At which biaxial strain in the (001) plane does the mean nearest-neighbour distance of Ti2AlCu (Pmmm) come to 2.561 Å, to within 0.004 Å? This question is addressed through r2SCAN calculations carried out in VASP 6.6.1. Only the settings -1.5, 0, +1.5 and +3 % are open to calculation in the present work.

The initial run was made at 0 % and produced 2.587 Å.

To determine the direction of change, given that the value is too high, a second run was made at -1.5 %. It produced 2.615 Å.

A linear estimate from the last two results places the target at about +1.4 %. The run was made at +1.5 %, the closest setting available, and yielded 2.562 Å.

This value agrees with the target of 2.561 Å within the tolerance, and the search ends here.

A summary of every run described above follows, listed in the order in which the runs were completed.

\begin{tabular}{lr}
\hline
strain (\%) & mean nearest-neighbour distance (Å) \\
\hline
0 & 2.587 \\
-1.5 & 2.615 \\
1.5 & 2.562 \\
\hline
\end{tabular}